## Finding the pressure that gives Ge4Se3S (Pm) a target lattice parameter c

The aim is to find the pressure at which Ge4Se3S (Pm) has a lattice parameter c of 10.3086 Å, to within 0.0300 Å. Calculations use rev-vdW-DF2 in VASP. Runs are possible only at 0, 2, 4, 6 and 8 GPa.

A first calculation at 0 GPa yields 10.9301 Å. The last result is too high, and pressure usually shortens the lattice parameters. The next setting is 4 GPa. It yields 10.5373 Å. From a straight line through the last two points, the target lies at about 6.3 GPa. The run at 6 GPa gives 10.4203 Å. Drawing a straight line through the last two results gives about 7.9 GPa. At 8 GPa, the nearest setting, the result is 10.3247 Å. The result meets the target of 10.3086 Å within the tolerance. The search ends after four runs.

All runs described above are listed here in order.

| pressure (GPa) | c (Å) |
|---|---|
| 0 | 10.9301 |
| 4 | 10.5373 |
| 6 | 10.4203 |
| 8 | 10.3247 |